The aim is a lattice parameter c of 7.489 Å (tolerance 0.030 Å) for Cd4TeSeS2 (Pm), to be reached by varying the share of Cd replaced by Zn. Calculations use r2SCAN in VASP. No setting other than 0, 37.5, 50, 75 and 100 % can be sampled.

Starting from 50 %, the calculation gives 7.218 Å. This is too low, and one run does not show which direction raises it. A second run at 75 % gives 7.040 Å.

Drawing a straight line through the last two results points to about 12 %. The run at 0 %, closest to this, gives 7.484 Å. This lies within the tolerance, and the search ends after three runs.

The table below summarizes every run in chronological order.

| share replaced (%) | c (Å) |
|---|---|
| 50 | 7.218 |
| 75 | 7.040 |
| 0 | 7.484 |